Looking through crystals of space group Pm to match a required effective electron mass

The question was which of 12 crystals of space group Pm would reach an effective electron mass of 0.15 mₑ, to within 0.02 mₑ. To answer it, the effective electron mass was calculated for one candidate after another with r2SCAN, using the unnamed plane-wave code. The crystal structures used here had been relaxed beforehand with PBEsol.

From earlier calculations, the band gap of every candidate was already known. These values are listed below.

```
candidate     band gap (eV)
WSiO5                   3.0
GeSn2N4                 0.9
GeSn5N8                 0.7
ZrSi3Ge2N8              2.9
BaCaTi2O6               2.6
Si2GeSn3N8              1.8
Mg3CdO4                 2.3
BaCaHf2O6               4.1
Ca4Zr3HfS12             0.8
YAl4Ga4InN10            1.7
MgZn2CdO4               1.3
BaCaZr2O6               3.7
```

For crystals of space group Pm, earlier results had shown that a larger band gap mostly went with a larger effective electron mass. The next candidate was chosen with this in mind.

The search began with Mg3CdO4. Its effective electron mass came out as 0.33 mₑ. The value was too high. The next candidate therefore had a smaller band gap: Si2GeSn3N8, with 1.8 eV, which gave 0.26 mₑ. A straight line through the last two results put the target at a band gap of about 1.0 eV. Of the remaining candidates, GeSn2N4 came closest, with 0.9 eV, and it gave 0.16 mₑ. This crystal was therefore the one sought, found after three runs.